The task is to find the biaxial strain in the (001) plane at which GeSn (I2_12_12_1) has a mean nearest-neighbour distance of 2.570 Å. A deviation of 0.001 Å is allowed. Each run is a calculation with PBEsol, done in GPAW. The allowed settings are -2.4, -1.6, -0.8 and 0 %. We cannot run a calculation at any other setting.

The first run is at 0 %. It gives 2.578 Å.

The value so far is too high. We know that stretching a crystal usually moves its atoms apart. So the next setting is -0.8 %, on the side this points to. It gives 2.570 Å. The target of 2.570 Å is reached within the tolerance. The search ends after two runs.